## Band gap of Mg3ZnO4 (P4/mmm) as a function of thickness of a film with (110) faces

The thickness of a film with (110) faces at which Mg3ZnO4 (P4/mmm) attains a band gap of 3.91 eV, within 0.01 eV, is sought through calculations with HSE06 in VASP 6.6.1. The calculations use structures relaxed earlier with PBE. Results are available solely for 4.3, 6.4, 8.5 and 10.7 Å.

A first calculation at 6.4 Å yields 3.79 eV.

The result falls short of the target, and a single run fixes no direction, so a trial at 8.5 Å is made, giving 3.91 eV. As this lies within the tolerance, no further runs are needed. The search took two runs.